We sought the biaxial strain in the (001) plane at which the in-plane stress of Si3Ge5 (P-43m) reaches 0.71 GPa within 0.10 GPa, using PBE calculations in GPAW. Calculations are available only at the following settings: -1, -0.5, +0.5 and +1 %.

The first setting, −0.5 %, gives a value of −0.66 GPa.
Because more stretching needs more tensile stress, a value that is too low indicates on which side the target lies. The next run was therefore made at +1 % and yielded 1.35 GPa.
A linear estimate from the last two results places the target near +0.52 %. At the closest available setting, +0.5 %, we obtain 0.70 GPa.
With the target of 0.71 GPa reproduced within the tolerance, the search is complete.